In this example, the biaxial strain in the (11-20) plane is sought at which the minimum direct gap of YAl5N6 (P3m1) reaches 2.40 eV, within 0.01 eV. The question is answered by calculations with PBE in VASP. The choice of settings is limited, since a run can be set up only at 0, +1.5, +3 and +4.5 %.

A value of 2.66 eV is found in the first run, which is made at 0 %.

The search was started at an extreme setting, and the result came out too high. Only one direction is left open. With +3 %, the next run yields 2.61 eV.

Since the last step was in the right direction but too short, the next run is made at +4.5 %, further along. It gives 2.40 eV.

The required accuracy has been reached, and the search is finished with three runs.

In the following table, the runs are shown in the sequence in which they were made.

| strain (%) | minimum direct gap (eV) |
|---|---|
| 0 | 2.66 |
| 3 | 2.61 |
| 4.5 | 2.40 |